Which of the 14 crystals that contain bromine has an effective electron mass within 0.020 mₑ of 0.300 mₑ? I calculated the candidates in turn with r2SCAN, using VASP 6.6.1.

Earlier calculations provide the band gap for every candidate, as shown in the following table.

```
candidate                   band gap (eV)
BiBr3 (P6_3/m)                       3.04
CsRb3Pb4Br12 (Im-3m)                 2.03
Li4Br3Cl (Pm-3m)                     6.29
Na2AgSbBr6 (Fm-3m)                   1.02
Ag3SBr (R32)                         0.76
Sr2IBrCl2 (P-6m2)                    3.50
BaBrF (P4/nmm)                       5.41
Cs3RbLi2In2Br12 (R3m)                2.75
Mg4AsBr3Cl2 (P-62m)                  2.66
ZnH8Br2N4 (C2/m)                     5.02
CsAg2IBrCl (Pmmn)                    2.66
RbPbBr3 (Pnma)                       3.22
RbCdBr3 (cubic perovskite)           1.45
Cs2Ba2Br3Cl3 (Pmm2)                  4.84
```

The choice of the next candidate is guided by earlier results for crystals that contain bromine, in which a larger band gap mostly coincided with a larger effective electron mass.

The calculation for CsRb3Pb4Br12, the first candidate, gives 0.224 mₑ.

Since the result is below the target, I chose a crystal with a larger band gap, namely Mg4AsBr3Cl2 (2.66 eV), which gave 0.294 mₑ.

That matches the target of 0.300 mₑ, so this crystal is the one looked for.